The goal is a band gap of 1.87 eV, with a tolerance of 0.10 eV, among 10 crystals that contain gallium. We work through them one by one with PBEsol calculations in Quantum ESPRESSO. We can start from what earlier calculations tell us, namely the volume per atom of each candidate:

```json
[
  {"candidate": "Al2Ga3Bi2Sb3", "structure": "R3m", "volume per atom (Å³)": 29.9},
  {"candidate": "GaCuPt", "structure": "half-Heusler", "volume per atom (Å³)": 15.4},
  {"candidate": "Sc2GaBN4", "structure": "Pm", "volume per atom (Å³)": 10.3},
  {"candidate": "AlGaW4C2", "structure": "P-6m2", "volume per atom (Å³)": 13.1},
  {"candidate": "ZrGaAu", "structure": "half-Heusler", "volume per atom (Å³)": 20.1},
  {"candidate": "Al4GaHgSe8", "structure": "F-43m", "volume per atom (Å³)": 22.5},
  {"candidate": "Al3GaAs2P2", "structure": "P3m1", "volume per atom (Å³)": 21.6},
  {"candidate": "GaIn2Sb3", "structure": "Imm2", "volume per atom (Å³)": 32.4},
  {"candidate": "ScAl2GaO6", "structure": "Imm2", "volume per atom (Å³)": 9.3},
  {"candidate": "Ba2TaGaO6", "structure": "Fm-3m", "volume per atom (Å³)": 12.9}
]
```

For crystals that contain gallium, the volume per atom and the band gap have mostly moved in opposite directions in earlier results: a larger volume per atom, a smaller band gap. That tells us where to look next.

First we calculate ScAl2GaO6. The result is 2.66 eV.

The result is above the target, so we pick a crystal with a larger volume per atom, namely AlGaW4C2 at 13.1 Å³, and get 0.00 eV.

Fitting a straight line through the last two results gives a volume per atom near 10.4 Å³. We pick Sc2GaBN4, at 10.3 Å³, the nearest one left, and get 1.81 eV.

That is within the tolerance, so this crystal is the one we were looking for, found after three runs.